ZnSnO3 (R-3): setting the minimum direct gap by biaxial strain in the (0001) plane

At which biaxial strain in the (0001) plane does the minimum direct gap of ZnSnO3 (R-3) reach 3.099 eV, within 0.020 eV? Calculations with HSE06 in VASP answer this. All crystal structures had been relaxed with PBEsol before these calculations. Runs are possible only at 0, +1, +2 and +3 %.

With 0 % as the starting point, the value is 3.296 eV.
Too high: that was the outcome of the first run, made at the end of the available range. With the search now confined to one side, +2 % is tried next and gives 3.096 eV.
The target of 3.099 eV is met within the tolerance, and the search is complete after two runs.